**On the share of Si replaced by Ge required for a specified volume per atom in Si3N4 (P6_3/m)**

The aim is to determine the share of Si replaced by Ge at which the volume per atom of Si3N4 (P6_3/m) reaches 10.95 Å³ to within 0.10 Å³. The question is addressed through calculations with PET-OMat-S in UPET. Runs were possible at 0, 16.7, 50, 83.3 and 100 % only, and the discussion below is confined to these settings.

At 100 %, the initial calculation yields a value of 12.70 Å³.

An extreme setting was chosen for the first run, and the result exceeds the target. Consequently the search is confined to one side of the range. The next run, at 50 %, returns 11.62 Å³.

The straight line defined by the last two results crosses the target at roughly 19 %. The run at 16.7 %, the nearest setting, gives 10.95 Å³.

This is sufficiently close to the target value of 10.95 Å³, and the search ends here.